### Target defect formation energy: a search among point defects in crystals that contain selenium

The task is to find a crystal with a defect formation energy of 0.897 eV, within 0.100 eV, among 10 point defects in crystals that contain selenium. Calculations run one by one with PBE in GPAW 26.7.0. The maximum shift of a host atom of each candidate is known from earlier calculations. The table below lists them.

| candidate | crystal structure | defect | max. shift of a host atom (Å) |
|---|---|---|---|
| Ga2SeS | – | Ga vacancy (next to 1 Ga, 1 S and 2 Se), sheet, cell of 35 atoms | 0.9 |
| Ga2FeSe4 | P-42m | Ga vacancy, cell of 27 atoms | 0.2 |
| As4Se3S3 | – | Se vacancy (site 3 of 3), sheet, cell of 29 atoms | 0.6 |
| MnSe | R-3m | Mn vacancy, cell of 27 atoms | 0.1 |
| Zn3SeS2 | Cm | S-on-Se antisite, +1.2% biaxial strain in the (11-20) plane, cell of 24 atoms | 0.1 |
| Al2GaInSe4 | – | Al vacancy (next to 1 In and 3 Se), sheet, cell of 31 atoms | 1.2 |
| InBi2SbTe3Se3 | – | Se-on-Te antisite (next to 1 Bi and 2 In), sheet, cell of 20 atoms | 0.1 |
| Cd3TeSeS | P3m1 | Cd interstitial, cell of 25 atoms | 0.2 |
| Cd8Te6SeS | Pmm2 | Te vacancy (site 3 of 3), cell of 31 atoms | 0.9 |
| Cd2HgSeS2 | P3m1 | Hg-on-Cd antisite (next to 3 S and 1 Se), cell of 24 atoms | 0.0 |

Among point defects in crystals that contain selenium, a larger maximum shift of a host atom mostly goes with a higher defect formation energy. This is known from earlier results. The search uses it to pick candidates.

First: the Cd interstitial in Cd3TeSeS. Result: 1.918 eV.

Too high. So the next pick has a smaller maximum shift of a host atom. The Hg-on-Cd antisite in Cd2HgSeS2, with 0.0 Å, gives 0.903 eV.

The target was 0.897 eV. This crystal meets it. No further candidates are needed.